Finding the share of Zr replaced by Hf that gives Zr2Si2SeS (P4mm) its target mean nearest-neighbour distance

This memo tracks a search: for Zr2Si2SeS (P4mm), what share of Zr replaced by Hf brings the mean nearest-neighbour distance to 2.6132 Å within 0.0004 Å? Each run uses PBEsol in the unnamed plane-wave code. We can run the calculations at 0, 25, 50, 75 and 100 % and at no other settings.

We start at 50 % and get 2.6157 Å. That is too high, and one run does not show which way to move, so the second run goes at 100 %. It gives 2.6131 Å. Good enough: it is inside the tolerance band around 2.6132 Å, so no further runs are needed.